## Finding the pressure that gives BeO (wurtzite) a set bulk modulus

The pressure is sought at which the bulk modulus of BeO (wurtzite) comes to 260.54 GPa (tolerance 3.00 GPa). Method: PET-OMAD-S in UPET. Only the settings 0, 3, 6 and 12 GPa are available for runs.

Start at 6 GPa, which gives 235.99 GPa. Too low, but which way to go is not yet known. At 0 GPa: 209.39 GPa. Drawing a straight line through the last two results gives roughly 11.5 GPa. The closest setting, 12 GPa, yields 260.92 GPa. This matches 260.54 GPa within the tolerance. The search ends after three runs.